# Tuning the in-plane stress of TaWMo2 (P2/m) through the biaxial strain in the (001) plane

For TaWMo2 (P2/m), we look for the biaxial strain in the (001) plane that brings the in-plane stress to 3.893 GPa, allowing a tolerance of 0.800 GPa. Each run is an RPBE calculation in SIESTA 5.4.2. Keep in mind that runs are possible at -2, -1, +1 and +2 % and at no other settings.

The first run, at +2 %, gives 7.511 GPa. We know that more stretching needs more tensile stress. With the current value too high, this points to -1 % as the next setting, and the run there gives -4.086 GPa. If we draw a straight line through the last two results, it meets the target near +1.1 %. We therefore run at +1 %, the closest available setting, and obtain 3.897 GPa. With 3.897 GPa at +1 %, the target of 3.893 GPa is met. This took three runs in all.

All runs described above are summarised in the next table, in the order in which they were made.

| strain (%) | in-plane stress (GPa) |
|---|---|
| 2 | 7.511 |
| -1 | -4.086 |
| 1 | 3.897 |